At which biaxial strain in the (010) plane does the minimum direct gap of Ga3In2As3P2 (Cm) come to 0.33 eV, within 0.01 eV? Calculations with PBE+D3(BJ), run in GPAW, are used to settle this. Structural relaxation was carried out earlier with PBEsol, and the relaxed structures served as input for these calculations. The available settings are 0, +0.5, +1 and +1.5 %, and runs at any other setting are not possible.

At 0 %, the starting point, the result is 0.50 eV. With the starting setting at the edge of what is available and its result above the target, the search can only proceed in one direction. It moves to +0.5 %, where the calculation returns 0.42 eV. From the last two points, a linear estimate places the target at roughly +1.06 %. The run at +1 %, the closest setting on offer, returns 0.33 eV. At +1 %, the value of 0.33 eV satisfies the target, so the search stops here after three runs.